Thickness of a film with (110) faces required for a given ionisation energy of InP (zinc blende)

The question is which thickness of a film with (110) faces brings the ionisation energy of InP (zinc blende) to 5.196 eV, within 0.006 eV. It is answered by PBEsol calculations carried out with GPAW. Runs are available at 4.2, 8.3, 12.5 and 16.6 Å and at no intermediate or further settings.

A first run at 4.2 Å results in 5.395 eV.

With the first run at the edge of the range giving too high a value, the search could only move in one direction. 8.3 Å was therefore used next and gave 5.242 eV.

The change was in the right direction but too small. Going further, to 16.6 Å, gives 5.183 eV.

The results at 8.3 Å and 16.6 Å enclose the target. A run at 12.5 Å, which lies between these settings, gives 5.197 eV.

This is sufficiently close to the target of 5.196 eV, so the search ends after four runs.

The table below lists all runs described above in the order in which they were carried out.

| thickness (Å) | ionisation energy (eV) |
|---|---|
| 4.2 | 5.395 |
| 8.3 | 5.242 |
| 16.6 | 5.183 |
| 12.5 | 5.197 |